The question is which of 10 crystals that contain gallium has a band gap of 1.7 eV, to within 0.1 eV. The band gap is calculated for one candidate at a time with GPAW 26.7.0 at the rSCAN level. The crystal structures had previously been relaxed with PBEsol.

The candidates, together with their mean atomic mass, already known, are set out below.

```
candidate          mean atomic mass (u)
Ga4AsP3 (Amm2)                     55.8
YGa3N4 (P3m1)                      44.3
GaAlN2 (R3m)                       31.2
ScGa2BiO6 (R3)                     48.9
YGa4BN6 (P3m1)                     38.6
ScGaP2 (P3m1)                      44.2
Ga4SbAsP2 (Cm)                     67.2
Ga3AlN4 (Pm)                       36.5
AlGa7Ag4 (Amm2)                    78.9
GaP (zinc blende)                  50.3
```

In earlier results for crystals that contain gallium, the mean atomic masses and band gaps have mostly moved in opposite directions, a higher mean atomic mass usually meaning a smaller band gap. The selection follows this pattern. Starting with ScGa2BiO6, one obtains a band gap of 3.4 eV. The value lies above the target, and Ga4SbAsP2, whose mean atomic mass of 67.2 u is higher, is tried next. The result is 0.5 eV. On a linear estimate from the last two results, the target corresponds to a mean atomic mass of roughly 59.6 u. The closest remaining candidate is Ga4AsP3, at 55.8 u, which yields 1.7 eV. This crystal therefore meets the requirement, and the search is complete.